This section concerns the thickness of a film with (10-10) faces needed for the band gap of ZnTe (wurtzite) to reach 1.763 eV, within a tolerance of 0.030 eV. I ran PBE calculations in VASP at successive settings. Calculations can be carried out only at the following settings: 3.8, 7.5, 11.3 and 15.1 Å.

The first run, at 3.8 Å, gave 2.112 eV. Starting from an extreme setting gave a value that was too high. With every remaining setting on one side, 11.3 Å was tried next, and the result was 1.586 eV.

The runs at 3.8 Å and 11.3 Å fall on either side of the target. I therefore tried 7.5 Å, in between, and found 1.744 eV. This lies within the tolerance around the target of 1.763 eV, so I ended the search after three runs.